From 11 crystals that contain tellurium, a crystal with a maximum zone-centre phonon frequency without LO shift of 187.6 cm⁻¹, within 4.0 cm⁻¹, was sought. Each candidate was calculated individually with LDA in CP2K 2026.2.

The table below gives the mean nearest-neighbour distance for each candidate, as obtained in previous calculations.

```
candidate   structure  mean nearest-neighbour distance (Å)
GaSbTe3           R3m                                 2.89
In3Te4          Fd-3m                                 2.87
ZnPb2Te2S       P-3m1                                 2.88
Sc2GeTe4        I-4m2                                 2.86
Bi2Sb2Te5S         Cm                                 2.97
ZnCu2GeTe4      I-42m                                 2.55
Cd4HgTe5          R3m                                 2.79
Cd2HgTe2Se       P3m1                                 2.71
Cd2TeS           P3m1                                 2.59
Ga4TeSe2S         R3m                                 2.44
Cu2HgPbTe4      I-42m                                 2.62
```

Earlier results for crystals that contain tellurium had shown a tendency for those with a larger mean nearest-neighbour distance to have a lower maximum zone-centre phonon frequency without LO shift, and the search made use of this.

A first calculation for Cd2HgTe2Se yielded a maximum zone-centre phonon frequency without LO shift of 174.4 cm⁻¹.

The value was below the target. A crystal with a smaller mean nearest-neighbour distance, Cu2HgPbTe4 at 2.62 Å, was calculated next and yielded 188.7 cm⁻¹.

This value agreed with the target of 187.6 cm⁻¹ within the tolerance, and the crystal was taken as the one sought.